We want to know at which share of Sr replaced by Ba the maximum zone-centre vibration frequency of SrAlSiH (P3m1) comes to 1188.82 cm⁻¹, give or take 2.00 cm⁻¹. The calculations were done with PBEsol in VASP. Keep in mind that we can run it at 0, 33.3, 66.7 and 100 %, and at no other setting.

Starting at 100 %, the result was 1233.46 cm⁻¹. The first run was at one end of the available settings, and its result came out too high. That leaves only the settings on one side, so the next run used 33.3 %, which gives 1204.30 cm⁻¹. The result moved towards the target but didn't reach it, so I went on to 0 %, which gave 1189.99 cm⁻¹. This result is close enough to 1188.82 cm⁻¹, so no further runs are needed. The search took three runs in total.